This search goes through 10 films with (001) faces that contain iron to find a maximum atomic spin moment of 2.95 μB, within 0.03 μB. We calculate the maximum atomic spin moment with PBE in FLEUR MaX-R8.1 for one crystal at a time. The following table collects the density of states near the Fermi level of the candidates, as earlier calculations give it.

```
candidate        crystal structure                     film  DOS within 0.2 eV of the Fermi level (states/eV per atom)
Fe2Ni(001)                  I4/mmm                    5.6 Å                                                       1.03
Fe2NiRu2(001)                    –   7 Å, Ru at the surface                                                       1.64
Mn2Fe2Ni(001)                    –   7 Å, Mn at the surface                                                       0.87
MnFe2(001)                    Fmmm                    6.0 Å                                                       1.35
Fe4Ni(001)                  I4/mmm                    7.1 Å                                                       1.29
FeCo2Ni2Ru(001)                  –  12 Å, Ru at the surface                                                       1.26
FeCo2Ni2Pd(001)                  –  12 Å, Pd at the surface                                                       1.04
FeCo(001)                     Imma                   16.1 Å                                                       0.75
Fe2Au3(001)                      –  10 Å, Fe at the surface                                                       1.14
Fe(001)                        bcc                    7.1 Å                                                       1.07
```

Among films with (001) faces that contain iron, a higher density of states near the Fermi level mostly goes with a smaller maximum atomic spin moment, as earlier results show. The search uses this to choose its candidates. Starting with Mn2Fe2Ni(001), we find a maximum atomic spin moment of 3.72 μB. A higher density of states near the Fermi level should bring the value down, so we try Fe4Ni(001) (1.29 states/eV per atom) and find 2.89 μB. Joining the last two results by a straight line, we expect the target at a density of states near the Fermi level of about 1.26 states/eV per atom. FeCo2Ni2Ru(001), at 1.26 states/eV per atom, lies nearest and gives 2.75 μB. With FeCo2Ni2Ru(001), the result departs from the target despite the rule of thumb, so the density of states near the Fermi level alone does not settle it. Since the value is too low, we choose Fe(001), with a lower density of states near the Fermi level of 1.07 states/eV per atom. The calculation gives 2.97 μB. With this result, the search has found the crystal it needs.